Selecting one of the sheets that contain selenium by electron affinity

The aim was to find, among 11 sheets that contain selenium, one whose electron affinity is 4.321 eV to within 0.060 eV. I used HSE03 in VASP and calculated one candidate at a time. All calculations start from structures that I relaxed earlier with PBE+D3(BJ).

The following table shows, for every candidate, the band gap known from earlier calculations.

```
candidate          form  band gap (eV)
GeSn3Se8       2 layers           0.73
GeSeS          2 layers           0.34
GeSnSe2S2      3 layers           0.68
WSe2       single layer           2.04
GaInSeS        2 layers           1.86
Sc2CdSe4   single layer           1.87
Bi2Se3         3 layers           0.68
SnSe2      single layer           1.23
GaInSe2        2 layers           1.78
SnSeS      single layer           1.44
InSe           2 layers           1.63
```

I relied on a trend seen in earlier results for sheets that contain selenium: where the band gap is larger, the electron affinity mostly falls.

The first candidate is GeSn3Se8, and its electron affinity comes out as 5.502 eV.

The result lies above the target, so the next candidate was InSe, with a larger band gap of 1.63 eV. Its result is 4.321 eV.

After two runs, InSe meets the target with 4.321 eV.